# Comparing crystals of space group C2/m against a target band gap

Among 15 crystals of space group C2/m, we look for one with a band gap of 1.70 eV, within 0.08 eV, calculating each candidate separately with PBE in PySCF 2.15.1. These calculations start from structures that had already been relaxed with PBEsol. The candidates and their known values of the mean atomic mass are given below.

```
candidate    mean atomic mass (u)
Si5Ge                       35.51
TiSi3O8                     21.68
WMoSi4                      65.36
HfSi3O8                     32.56
FeH4Cl2O2                   18.09
Ge3PbTe2Se2                104.78
In2Cd                      114.02
Bi                         208.98
CoH4Cl2O2                   18.43
MnH4Cl2O2                   17.99
In2IBr                     109.11
In                         114.82
WN                          98.92
CuH4Cl2O2                   18.94
AuSe                       137.97
```

Within crystals of space group C2/m, those with a higher mean atomic mass have mostly shown a smaller band gap in earlier results, and this guides the search.

The first candidate is MnH4Cl2O2, and its band gap comes out as 2.01 eV. This is too high, so a crystal with a higher mean atomic mass is tried next: Si5Ge, whose mean atomic mass is 35.51 u. It gives 0.36 eV. Next comes TiSi3O8, whose mean atomic mass of 21.68 u is closest to the linear estimate of 21.28 u. Its result is 1.73 eV. That matches the target of 1.70 eV, so this is the crystal that was sought.